This search looked for a crystal among 8 films that contain palladium whose work function was 4.71 eV to within 0.02 eV. Each candidate was calculated separately with PBEsol in the unnamed code.

For each candidate, mean nearest-neighbour distance was available from earlier calculations and is shown here.

```
candidate         crystal structure                     film  mean nearest-neighbour distance (Å)
Pd2Pt7(0001)                  P-31m                    6.8 Å                                 2.75
Fe2Pd3Te5(11-20)                  –  10 Å, Fe at the surface                                 2.59
NiPdGe2(010)                 P2_1/m                    5.3 Å                                 2.34
Pd3Pt2Te5(11-20)                  –  10 Å, Pt at the surface                                 2.69
Ni2Pd3Te5(11-20)                  –  10 Å, Ni at the surface                                 2.59
YPd2Ge2(100)                 I4/mmm                    8.4 Å                                 2.56
Ag3Pd(311)                        –  10 Å, Pd at the surface                                 2.74
PdTe(11-20)               NiAs type                   12.5 Å                                 2.71
```

For films that contain palladium, earlier results indicated that work function mostly rose with mean nearest-neighbour distance, with a larger mean nearest-neighbour distance giving a larger work function. Candidates were chosen accordingly.

The first candidate was YPd2Ge2(100), with a work function of 4.34 eV. The result was below the target, so the next candidate had a larger mean nearest-neighbour distance. This was Pd3Pt2Te5(11-20) (2.69 Å), which gave 4.72 eV. With a result within the tolerance around the target of 4.71 eV, this crystal was taken as the match after two runs.